**Searching over the pressure for a chosen lattice parameter a of GePbB2C (Ima2)**

To find the pressure at which the lattice parameter a of GePbB2C (Ima2) comes to 8.4551 Å (within 0.0400 Å), I ran PBEsol calculations in VASP. Settings other than 0, 3, 6, 9 and 12 GPa could not be run, so only those values are covered.

At 0 GPa, the first calculation comes out at 8.7120 Å. So far the result is too high, and pressure usually shortens the lattice parameters. That points to 3 GPa, and running it gave 8.4348 Å. Close enough: the result is within tolerance, and two runs were needed in total.